**Finding a crystal with the wanted transverse speed of sound among crystals that contain sulfur**

We search 11 crystals that contain sulfur for one with a transverse speed of sound of 1.3 km/s, within 0.1 km/s, and calculate each candidate in turn with Stillinger-Weber in LAMMPS.

The table below lists the volume per atom of each candidate from earlier calculations.

<table>
<tr><th>candidate</th><th>volume per atom (Å³)</th></tr>
<tr><td>Hg4TeSe2S (Pm)</td><td>28.59</td></tr>
<tr><td>Hg8Te6SeS (Amm2)</td><td>31.77</td></tr>
<tr><td>Hg5TeSe2S2 (Imm2)</td><td>27.86</td></tr>
<tr><td>Cd2HgTe2S (Imm2)</td><td>30.69</td></tr>
<tr><td>Cd3Hg3TeSe2S3 (P31m)</td><td>27.25</td></tr>
<tr><td>ZnCd3SeS3 (Pm)</td><td>24.29</td></tr>
<tr><td>ZnHg2S3 (I-4m2)</td><td>23.21</td></tr>
<tr><td>Zn2Hg2Se3S (Pm)</td><td>24.62</td></tr>
<tr><td>Zn3CdTe2SeS (Amm2)</td><td>26.08</td></tr>
<tr><td>Hg5TeSe2S2 (C222)</td><td>27.89</td></tr>
<tr><td>Zn4CdSeS4 (Cm)</td><td>21.46</td></tr>
</table>

For crystals that contain sulfur, earlier results link a larger volume per atom to a lower transverse speed of sound in most cases, and we pick candidates accordingly.

First comes Cd3Hg3TeSe2S3, with a result of 2.0 km/s. The result is too high. Next comes Hg8Te6SeS, whose volume per atom is larger at 31.77 Å³, and it yields 1.4 km/s. This crystal meets the target of 1.3 km/s, so the search ends after two runs.